Identification of a crystal with the required band gap among crystals that contain sulfur

Which of 9 crystals that contain sulfur has a band gap of 1.850 eV, within 0.070 eV? Candidates are calculated one after another with DD-RSH-CAM in VASP. All structures had been relaxed with HSE06+D3 before the values were calculated. Each candidate is listed below together with its known mean atomic mass.

```
candidate  structure  mean atomic mass (u)
AlSiPS          P3m1                    30
AlS         P6_3/mmc                    30
AlGePS          P3m1                    41
Zr3SeS5           R3                    57
CS2         P4_2/mnm                    25
SiS2       CdI2 type                    31
H2C5S2N2      P2_1/c                    14
AlSnPS          P3m1                    52
WS2         P6_3/mmc                    83
```

In choosing among the candidates, use is made of the observation that, for crystals that contain sulfur, a higher mean atomic mass mostly goes with a smaller band gap. The first candidate is CS2, with a band gap of 5.877 eV. This is too high, so a crystal with a higher mean atomic mass is taken next: WS2, with 83 u. It gives 1.706 eV. This is too low, so a crystal with a lower mean atomic mass is taken next: Zr3SeS5, with 57 u. It gives 1.881 eV. This matches 1.850 eV within the tolerance, so the search is concluded with this crystal.